For Zn3CdSe2S2 (P3m1), we search for the pressure that gives a density of 5.16 g/cm³ within 0.03 g/cm³. The runs use PBE in the unnamed plane-wave code. Calculations are available only at 0, 2, 4, 6 and 8 GPa.

We start at 0 GPa. This gives 4.74 g/cm³. Because pressure raises the density, a result that is too low points to 4 GPa. That setting gives 5.04 g/cm³. A straight line through the last two runs reaches the target at about 5.6 GPa. The nearest available setting is 6 GPa. It gives 5.17 g/cm³. The result lies within the tolerance. The search ends after three runs.

The runs are summarized below in the order performed.

```
pressure (GPa)  density (g/cm³)
0                          4.74
4                          5.04
6                          5.17
```